### Setting the strain normal to the plane of AlGa2In3P6 (P3m1): a search over biaxial strain in the (0001) plane

Calculations with PBEsol in VASP determine the biaxial strain in the (0001) plane at which AlGa2In3P6 (P3m1) has a strain normal to the plane of 0.7 %, to within 0.1 %. The available settings are limited to -2.4, -1.2, +1.2 and +2.4 %.

Starting at +2.4 %, the calculation gives -1.2 %. A crystal that is stretched in a plane usually gets thinner across it. With the value too low, the next run uses +1.2 % and gives -0.6 %. From a straight line through the two latest results, the target is expected near -1.4 %. At -1.2 %, the nearest setting available, the result is 0.7 %. This is within tolerance. The search ends.